# Going through crystals of space group Fm-3m that contain oxygen to hit a chosen longitudinal speed of sound

Out of 9 crystals of space group Fm-3m that contain oxygen, which one has a longitudinal speed of sound of 7.552 km/s, within 0.090 km/s? We calculate longitudinal speed of sound one candidate at a time with PBEsol in VASP. Here is the mean nearest-neighbour distance of each candidate, from earlier calculations:

```
candidate  mean nearest-neighbour distance (Å)
SrCaMn2O6                               2.0340
Sr2MgSO6                                1.9216
Rb2NbSbO6                               2.1711
Ba2CaTeO6                               2.1779
Sr2LuFeO6                               2.0643
K2NbSbO6                                2.1496
Ba2TiPbO6                               2.1754
Cs2NbSbO6                               2.2092
Ba2ZnTeO6                               2.1544
```

Earlier results for crystals of space group Fm-3m that contain oxygen show that those with a larger mean nearest-neighbour distance mostly have a lower longitudinal speed of sound. We can use that to guide the choice. We begin with Rb2NbSbO6 and get a longitudinal speed of sound of 7.405 km/s. This is too low. A crystal with a smaller mean nearest-neighbour distance is next. This is Ba2ZnTeO6, with a mean nearest-neighbour distance of 2.1544 Å. It gives 5.516 km/s. So Ba2ZnTeO6 took us further from the target, even though mean nearest-neighbour distance said otherwise. Mean nearest-neighbour distance is only a rough guide, and the search continues. Since the result is below the target, we pick Sr2MgSO6 with its smaller mean nearest-neighbour distance of 1.9216 Å. That gives 7.492 km/s. That matches the target of 7.552 km/s within the tolerance, so this crystal is the one we wanted.